Using LDA in SIESTA, I searched for the share of Te replaced by Se at which the mean nearest-neighbour distance of NbBiTe4 (Pmn2_1) equals 2.67 Å, within a tolerance of 0.01 Å. The calculations can only be carried out at 0, 25, 62.5, 87.5 and 100 %, so the answer is limited to these settings.

I began at 0 %, which gave 2.82 Å.

With the extreme setting of the first run giving too high a result, every remaining candidate lay on a single side of it. Of these, 62.5 % was tried next, and the calculation returned 2.67 Å. The target is therefore reached at 62.5 %, where the value is 2.67 Å. This required two runs.